HfS2 (R-3m): finding the share of Hf replaced by Zr that gives a wanted lattice parameter c

The aim here is to find the share of Hf replaced by Zr at which HfS2 (R-3m) has a lattice parameter c of 17.8834 Å, to within 0.0030 Å. The runs were done with r2SCAN+D3(BJ) in VASP 6.6.1. Bear in mind that we can only look at 0, 25, 50, 75 and 100 %, since those are the settings for which runs can be done here.

Starting from 50 %, the first result is 17.9144 Å. The value is above the target. With only one point the direction is not yet known, so we tried 0 % next and got 17.9501 Å.

A straight line through the last two runs reaches the target at about 93 %. The nearest available setting is 100 %, which gives 17.8830 Å. That meets the target within the tolerance, which ends the search after three runs.